### Lead-doped crystals: a search by substitution energy

Task: among 14 lead-doped crystals, find one with a substitution energy of 0.936 eV, within 0.080 eV. Each candidate is calculated in turn with PET-OMAD-S in UPET.

The table below gives the change in volume per atom for each candidate. The values come from earlier calculations.

| candidate | crystal structure | defect | change in volume (%) |
|---|---|---|---|
| Al2Ga4P5N | C2 | Pb-doped, cell of 36 atoms | 2.2 |
| Ta6In5 | P6_3/mmc | Pb-doped, cell of 44 atoms | 0.2 |
| AlGaIn2SbAs3 | Pmm2 | Pb-doped, cell of 32 atoms | 0.9 |
| Al8CuPt3 | Cmmm | Pb-doped, cell of 24 atoms | 3.0 |
| Ti3AlC | Pm-3m | Pb-doped, cell of 40 atoms | 0.7 |
| NaLiTaNbO6 | R3 | Pb-doped, cell of 40 atoms | 2.7 |
| LaZnAgAs2 | P3m1 | Pb-doped, cell of 30 atoms | 2.7 |
| NaLiTa2O6 | R3 | Pb-doped, cell of 40 atoms | 2.7 |
| Zn3Al2Pt3 | Pm | Pb-doped, cell of 32 atoms | 4.4 |
| WMoSi3Ge | P4mm | Pb-doped, cell of 24 atoms | 3.2 |
| TiNb3N4 | Imm2 | Pb-doped, cell of 32 atoms | 3.4 |
| Zr5Ga3O | P6_3/mcm | Pb-doped, cell of 36 atoms | 1.4 |
| Al4BSbAs4 | Cm | Pb-doped, cell of 30 atoms | 2.0 |
| NaPd3O4 | Pm-3n | Pb-doped, cell of 32 atoms | 3.1 |

The rule for lead-doped crystals is simple. A larger change in volume per atom mostly comes with a higher substitution energy. So change in volume per atom guides the search. Start with Pb-doped NaLiTa2O6. The result is 2.698 eV. This is too high, so we need a smaller change in volume per atom. Pb-doped Zr5Ga3O has 1.4 %. Its result is 2.178 eV. The result is above the target. We pick a crystal with a smaller change in volume per atom. This is Pb-doped Ti3AlC, at 0.7 %. It gives 0.336 eV. Linear estimate for the change in volume per atom: about 0.9 %. Nearest remaining candidate: Pb-doped AlGaIn2SbAs3, with 0.9 %. Result: 1.015 eV. The result meets 0.936 eV. This is the crystal we sought, found after four runs.